Cu3Sn (Pmmn): volume per atom against biaxial strain in the (001) plane

Runs with PET-OMAD-S in UPET 0.3.1 are used to find the biaxial strain in the (001) plane at which Cu3Sn (Pmmn) reaches a volume per atom of 13.94 Å³. A deviation of up to 0.01 Å³ is accepted. The runs are limited to -1.5, -0.75, 0, +0.75 and +1.5 %.

At 0 %, the first run yields 13.79 Å³.

So far the result is too low. Since stretching a crystal usually gives it more volume, the next run uses +1.5 %. The result is 13.94 Å³. This is close enough to the target of 13.94 Å³. The search is complete.